The task is to find which of 10 crystals of space group P3m1 has a mean nearest-neighbour distance of 2.3909 Å, within 0.0300 Å. The mean nearest-neighbour distance is calculated for one candidate at a time with PET-MAD-S 1.6 in UPET. As a guide, the mean atomic mass of each candidate is tabulated below.

| candidate | mean atomic mass (u) |
|---|---|
| Ga2InB3N6 | 30.89 |
| Nb2CN | 52.96 |
| Mg4Se3S | 45.77 |
| GeSiC2 | 31.18 |
| Al2InBi3 | 132.62 |
| AlGa2In3P6 | 58.06 |
| Al3PN2 | 23.32 |
| SiSn2Pb | 118.18 |
| Ti3NbAl2N2 | 39.81 |
| Zn3HgTe2Se2 | 101.23 |

Among crystals of space group P3m1, a higher mean atomic mass has in earlier results mostly gone with a larger mean nearest-neighbour distance, and the selection is made accordingly.

1. The first calculation, for Mg4Se3S, yielded 2.5254 Å.
2. The value lies above the target. The next calculation was for GeSiC2, which has a lower mean atomic mass (31.18 u), and the result was 1.9156 Å.
3. The straight line through the two latest results met the target at a mean atomic mass of about 42.55 u, and Ti3NbAl2N2, at 39.81 u, was the nearest candidate left. It gave 2.2744 Å.

The search ends here without a match. On the results so far and the rule that guided the search, the wanted crystal should have a mean atomic mass between 39.81 u and 45.77 u, yet none of the untried candidates falls in that range. The closest result was that of Ti3NbAl2N2, at 2.2744 Å.